The question is at which biaxial strain in the (10-10) plane the mean nearest-neighbour distance of GaInAs2 (P3m1) reaches 2.5164 Å, within 0.0020 Å. Calculations with PET-OMat-S in UPET 0.3.1 provide the answer. Only the settings -3, -2, -1 and 0 % can be examined, as the runs are restricted to these values.

The value obtained at 0 %, the starting point, is 2.5449 Å. Because stretching a crystal usually moves its atoms apart, a result that is too high points to the side of the range where -1 % lies, and the run at that setting gave 2.5307 Å. A linear estimate based on the two most recent runs places the target near -2.0 %, so the next calculation is made at -2 %, the closest available setting. It yields 2.5169 Å. That result falls within the tolerance, which brought the search to an end.